Calculations with optB88-vdW in VASP are used to find, among 12 crystals that contain palladium, a crystal whose net spin moment per atom equals 1.194 μB to within 0.040 μB. Only one candidate is calculated at a time. Prior to these calculations, all structures had been relaxed with PBEsol. The following table lists the density of states near the Fermi level of the candidates as determined in earlier calculations.

```
candidate    structure  DOS within 0.2 eV of the Fermi level (states/eV per atom)
NiPd              R-3m                                                       1.56
Co3Pd2PtSi3       Amm2                                                       0.87
MnFeNi4Pd2      P4/mmm                                                       0.74
Fe2CoNi4Pd        Pmmm                                                       0.68
CoNi2Pd           P2/m                                                       1.38
Co3Pd2RuSi3       Amm2                                                       0.87
Co2PdPt         P2_1/m                                                       1.10
MnFe2Pd5Pt2       P4mm                                                       1.04
NiPd              C2/m                                                       1.52
NiPd         CsCl type                                                       1.63
Fe2Ni2PdPt3       Pmmm                                                       0.94
Fe3Co2Pd        P4/mmm                                                       0.73
```

Candidates were chosen with reference to earlier results for crystals that contain palladium, which show that a higher density of states near the Fermi level mostly goes with a smaller net spin moment per atom.

The calculation for NiPd (CsCl type), chosen as the first candidate, gives 0.001 μB. Since the value is too low, the search moves to a lower density of states near the Fermi level. For Co3Pd2PtSi3, with 0.87 states/eV per atom, 0.143 μB is obtained. This result is too low, so a crystal with a lower density of states near the Fermi level is taken next: Fe3Co2Pd, with a density of states near the Fermi level of 0.73 states/eV per atom. It gives 1.958 μB. The straight line through the latest two results reaches the target near a density of states near the Fermi level of 0.79 states/eV per atom. MnFeNi4Pd2, whose density of states near the Fermi level of 0.74 states/eV per atom is the closest of the remaining candidates, is calculated next and gives 1.196 μB. As this value lies within the tolerance of the target, the search among the crystals was concluded with this candidate.